**Locating the share of C replaced by Ge that yields a desired volume per atom for Si3Sn2C5 (P3m1)**

This section locates the share of C replaced by Ge at which the calculated volume per atom of Si3Sn2C5 (P3m1) equals 24.917 Å³, within 0.600 Å³. All runs use PBE in VASP 6.6.1. The accessible settings are restricted to 0, 20, 60, 80 and 100 %.

The first run, at 60 %, gives 19.616 Å³. This is too low, and one run does not show which direction raises it. A second run at 100 % gives 24.967 Å³. This value falls inside the tolerance, which concludes the search.